Which of 15 crystals that contain tellurium has a density of 4.6 g/cm³, within 0.2 g/cm³? The density is calculated for one candidate at a time with PBEsol in VASP 6.6.1.

The mean atomic mass of each candidate is already known and is listed below.

| candidate | mean atomic mass (u) |
|---|---|
| Pd2PtSnTe4 (P-1) | 129.63 |
| Zn4Te3S (P-43m) | 84.55 |
| Mg3Te2Se (P3m1) | 67.85 |
| In2Ag2Te3Se (Amm2) | 113.39 |
| ZnSn3Te4 (P4/mmm) | 116.49 |
| Cd4Te3Se (P-4m2) | 113.93 |
| Zn3Te2Se (P-3m1) | 88.39 |
| Sn4TeSe3 (R-3m) | 104.92 |
| W3TeO12 (Amm2) | 54.44 |
| AlGa3Ag4Te4Se4 (C2) | 93.37 |
| MgMn3Te4 (P-43m) | 87.44 |
| AlGaCdTe4 (I-4) | 102.79 |
| PtGeTeSe (P4/mmm) | 118.57 |
| Mg2ZnCdTe4 (P-4m2) | 92.10 |
| Sc2In2Te3Se3 (Imm2) | 93.93 |

In earlier results for crystals that contain tellurium, the mean atomic mass and the density mostly rise together, so that a higher mean atomic mass tends to accompany a higher density. This informs the choice of candidate.

The first result, for ZnSn3Te4, is 6.7 g/cm³.

Since the value exceeds the target, the next candidate has a lower mean atomic mass. This is MgMn3Te4 (87.44 u), which yields 4.6 g/cm³.

With this result inside the tolerance, the crystal is identified and the search stops.